**Tuning the minimum direct gap of AlH3O3 (P2_1/c) by biaxial strain in the (100) plane**

The task is to find the biaxial strain in the (100) plane at which the minimum direct gap of AlH3O3 (P2_1/c) reaches 5.725 eV, within 0.010 eV. This is determined by calculations with PBE+D3(BJ) in GPAW. Settings other than -3, -2, -1 and 0 % cannot be run.

The search starts at 0 %, with a result of 5.638 eV. Because the first run was made at an end setting and gave a value below the target, the search can continue on one side only. The next run uses −1 % and gives 5.728 eV. The result is within the tolerance, so no further runs are needed. Total: two runs. An interpolation between the runs places the exact value of 5.725 eV near −0.97 %.